**Which of the crystals that contain sulfur has the desired band gap?**

Which of 14 crystals that contain sulfur has a band gap of 0.992 eV, within 0.060 eV? The band gap is calculated with PBEsol in Elk, one candidate at a time. The crystal structures used here had previously been relaxed with HSE06. The table below gives the known mean atomic mass of every candidate.

\begin{tabular}{lrr}
\hline
candidate & structure & mean atomic mass (u) \\
\hline
MgHgS2 & P3m1 & 72.25 \\
CuBS2 & I-42d & 34.62 \\
CuBSeS & I2\_12\_12\_1 & 46.35 \\
MgZnS2 & P3m1 & 38.45 \\
Ga4Si2SeS & I-4 & 55.76 \\
MgCdS2 & P3m1 & 50.21 \\
AlAgS2 & P3m1 & 49.74 \\
RbLiS & P4/nmm & 41.49 \\
Cd2SeS & P3m1 & 83.96 \\
RbKS & P4/nmm & 52.21 \\
Ga2SiS & I-42d & 49.90 \\
CsRbS & P4/nmm & 83.48 \\
CdS & wurtzite & 72.23 \\
AlCu2BS4 & I-4 & 36.64 \\
\hline
\end{tabular}

Among crystals that contain sulfur, previous calculations indicate that a higher mean atomic mass usually goes with a smaller band gap. This trend informs which candidate to examine next.

1. Beginning with MgCdS2, the band gap is found to be 1.839 eV.
2. Too high, then. Moving to a higher mean atomic mass leads to MgHgS2 (72.25 u), for which the calculation returns 0.708 eV.
3. Linear estimation gives a mean atomic mass of about 66.72 u for the target. Among the candidates left, CdS lies nearest at 72.23 u, and its result is 1.016 eV.

This crystal fulfils the requirement, and no further candidates need to be examined.